We want the biaxial strain in the (0001) plane at which MoN (P6_3mc) has an in-plane stress of 6.16 GPa, give or take 1.00 GPa. To find it we run PBE calculations with Quantum ESPRESSO 7.5. Now, runs can be done at -2, -1, +1 and +2 %, but not at any other setting.

First we try +2 %. That gives 10.49 GPa. What we have so far is too high. Physics helps here: more stretching needs more tensile stress. Following that, the next setting is +1 %, and it gives 5.64 GPa.

That is close enough, and with two runs made the search is finished. Exactly 6.16 GPa would come at about +1.11 %, interpolating between the runs.